### Finding the share of Rb replaced by K that gives RbNaTe (half-Heusler) the wanted density

We're searching for the share of Rb replaced by K that gives RbNaTe (half-Heusler) a density of 2.92 g/cm³, plus or minus 0.04 g/cm³, by running PBEsol in VASP at several settings. The set of possible runs is limited to 0, 25, 75 and 100 %.

We start at 100 % and get 2.74 g/cm³. So the opening run was at the edge of the range, and it gave too low a value. There is no room to go further out, which means every remaining candidate is on one side. We take 75 % next and get 2.85 g/cm³.

That went the right way without reaching the target. Going further, to 0 %, gives 3.13 g/cm³. We've bracketed the target between 0 % and 75 %. So we go to 25 %, between the two, and get 3.04 g/cm³. Neither 25 % nor 75 % gives a result within the tolerance of the goal, even though 2.92 g/cm³ lies between them and they are neighbours. The closer one is 75 %, which gives 2.85 g/cm³. Interpolating linearly between the two results, we would expect to reach the target at about 57 %.